**Searching crystals of two elements for a chosen transverse speed of sound**

The task is to pick from 12 crystals of two elements the one whose transverse speed of sound is 5.0 km/s, to within 0.1 km/s. Each candidate in turn is calculated with PET-MAD-S 1.6, using UPET.

The mean nearest-neighbour distance of every candidate is known from earlier calculations. The table lists them.

```
candidate	mean nearest-neighbour distance (Å)
LiMg (CsCl type)	2.971
Si5C (P3m1)	2.125
SbO2 (fluorite)	2.285
Ge7C (Amm2)	2.239
NbRh3 (Cu3Au type)	2.734
Ta3Nb2 (I4/mmm)	2.868
InPd5 (R32)	2.787
Al5Pd (I4/mcm)	2.596
Al7Mo (Pm-3)	2.538
TaIr3 (Cu3Au type)	2.760
MoPb2 (P6_222)	2.973
Si5Sn (I-4m2)	2.408
```

A guide for crystals of two elements: when the mean nearest-neighbour distance is larger, the transverse speed of sound is mostly lower. Earlier results show this.

The first candidate is Si5Sn. Its transverse speed of sound comes out as 3.8 km/s.

That is too low. So we take a crystal with a smaller mean nearest-neighbour distance: Ge7C, at 2.239 Å. It gives 2.8 km/s.

The rule of thumb failed for Ge7C. Its result is further from the target, so mean nearest-neighbour distance is not the whole story. The search continues. Since the value is too low, the next candidate has a smaller mean nearest-neighbour distance. That is Si5C, with 2.125 Å. Its result is 5.0 km/s.

This crystal fits. No further candidate is needed.